Search over pressure for a target mean nearest-neighbour distance of HfN (rock salt)

The aim is to find the pressure at which HfN (rock salt) has a mean nearest-neighbour distance of 2.2526 Å, within 0.0006 Å. Each run is a PBEsol calculation in SIESTA 5.4.2. No settings other than 0, 1.5, 3 and 4.5 GPa can be run.

Run 1, at 4.5 GPa: 2.2417 Å. The current value is too low. Since pressure usually brings the atoms closer together, the next run uses 3 GPa, which gives 2.2456 Å. The last two results, joined by a straight line, reach the target at about 0.3 GPa. At 0 GPa, the nearest available setting, the result is 2.2528 Å. That meets the target of 2.2526 Å. Search complete.